**Biaxial strain in the (001) plane needed to reach a target minimum direct gap in Ga2CdGeN4 (I-4)**

Using WC in SIESTA, we determine at which biaxial strain in the (001) plane the minimum direct gap of Ga2CdGeN4 (I-4) comes to 0.90 eV, within 0.01 eV. Before these calculations, the structures had been relaxed with another method, PBEsol. The runs were limited to -1.5, -0.75, 0, +0.75 and +1.5 %, and any answer has to be chosen from among these settings.

The search starts at 0 %, and the value there is 0.95 eV.

Since the result is too high and a single run gives no direction, the next calculation is at -1.5 %. The result is 0.99 eV.

A straight line through the last two runs reaches the target at about +1.87 %. The nearest available setting is +1.5 %, which gives 0.90 eV.

This meets the target within the tolerance, and the search stops after three runs.